### Crystals that contain oxygen and their minimum direct gaps: finding the one we needed

The question was which of 13 crystals that contain oxygen had a minimum direct gap of 6.38 eV, within 0.20 eV. We calculated the minimum direct gap one candidate at a time, with PBE+D3(BJ) in Quantum ESPRESSO. All the crystal structures had been relaxed beforehand with PBE, and those were the structures the calculations used. The mean atomic mass of every candidate was already known and was listed as follows.

```
candidate          mean atomic mass (u)
GaInO3 (R-3c)                        47
AlHO2 (Pmn2_1)                       15
Ba2Br2O (Cmmm)                       90
LaAl2BiO6 (R32)                      50
MgCdC2O6 (R-3)                       26
Bi4PClO4 (C2/m)                      97
MgZnO2 (P3m1)                        30
NaAlO2 (R-3m)                        20
NaNO3 (R3m)                          17
GaInBi2O6 (P-6m2)                    70
AlGaIn2O6 (P-6m2)                    42
LiAlO2 (R-3m)                        16
GeO2 (P4_12_12)                      35
```

Earlier work on crystals that contain oxygen had shown that a higher mean atomic mass mostly meant a smaller minimum direct gap, so we chose accordingly.

1. We started with LaAl2BiO6, which gave 2.76 eV.
2. To bring the value up, the next pick had a lower mean atomic mass. It was LiAlO2, whose mean atomic mass was 16 u, and the result was 6.31 eV.

So LiAlO2 met the target, at 6.31 eV.